At which share of Mn replaced by Re does the lattice parameter a of Mn3CdGe2 (P6/mmm) reach 5.531 Å, within 0.003 Å? This is answered here by calculations with MACE-MPA-0 in MACE 0.3.16. For reference, the available settings are 33.3, 50, 83.3 and 100 %, and no others.

Starting at 33.3 %, the calculation gives 5.481 Å.

Since the first run already used the outermost setting and fell short, only one side of the range is left to try. With 83.3 %, the value comes out at 5.531 Å.

That is close enough to the target of 5.531 Å, and the search stops here.